Search over strain along [010] under uniaxial stress for a set volume per atom of Si3GeSn2 (Imm2)

The question is which strain along [010] under uniaxial stress brings the volume per atom of Si3GeSn2 (Imm2) to 25.041 Å³, within 0.030 Å³. Calculations with PBEsol in GPAW 26.7.0 answer it. The available settings are -2, -1, 0, +1 and +2 %. No others can be run.

The search starts at 0 %. The result is 24.909 Å³. The value so far is too low. It is known that stretching a crystal usually gives it more volume. This points to +2 %. The run there gave 25.167 Å³.

The linear estimate from the last two runs is about +1.0 %. The closest setting on offer is +1 %. The result is 25.041 Å³. At +1 %, the result is 25.041 Å³. This meets the target of 25.041 Å³. The search took three runs.